At which share of P replaced by As does the lattice parameter c of MoP (WC type) reach 3.35 Å, within 0.01 Å? Calculations with rev-vdW-DF2 in VASP answer this. Calculations can be done at 0, 33.3, 66.7, 83.3 and 100 % and at no other setting.

The first run, at 66.7 %, gives 3.30 Å. The result falls short of the target, and a single run gives no direction. A second run at 33.3 % yields 3.24 Å. The last two runs, joined by a straight line, point to about 95 %. At 100 %, the nearest setting available, the result is 3.35 Å. The result lies close enough to 3.35 Å, so the search stops after three runs.